Goal: find which of 11 crystals that contain aluminium comes to a minimum direct gap of 4.20 eV, within 0.10 eV. I ran PBE0@PBE in GPAW, one candidate after another. All structures come from an earlier relaxation with PBE.

The candidates, with their known mean atomic mass:

<table>
<tr><th>candidate</th><th>structure</th><th>mean atomic mass (u)</th></tr>
<tr><td>AlGa4As5</td><td>I-4</td><td>68</td></tr>
<tr><td>Al3GaAs3P</td><td>Cm</td><td>51</td></tr>
<tr><td>Al3BiAs2O12</td><td>C2</td><td>35</td></tr>
<tr><td>AlGaInP3</td><td>Imm2</td><td>51</td></tr>
<tr><td>Li2ZrAlBO6</td><td>R3m</td><td>22</td></tr>
<tr><td>SrHfAl2O6</td><td>R32</td><td>42</td></tr>
<tr><td>InAlN2</td><td>Pna2_1</td><td>42</td></tr>
<tr><td>AlGaIn2O6</td><td>P-6m2</td><td>42</td></tr>
<tr><td>Al3SbP2</td><td>Cc</td><td>44</td></tr>
<tr><td>K2ZrAlBO6</td><td>R3m</td><td>28</td></tr>
<tr><td>CdAl2O4</td><td>spinel</td><td>33</td></tr>
</table>

In earlier results for crystals that contain aluminium, the minimum direct gap is mostly smaller when the mean atomic mass is higher. This trend guides the choice.

The search starts at Al3SbP2, whose minimum direct gap is 2.49 eV. Below the target, so I went to a lower mean atomic mass. K2ZrAlBO6 (28 u) gives 5.89 eV. By a straight line through the two latest results, the target lies near a mean atomic mass of 36 u. So next is Al3BiAs2O12, at 35 u: 4.26 eV. That matches the target of 4.20 eV within the tolerance, so this crystal is the one, found after three runs.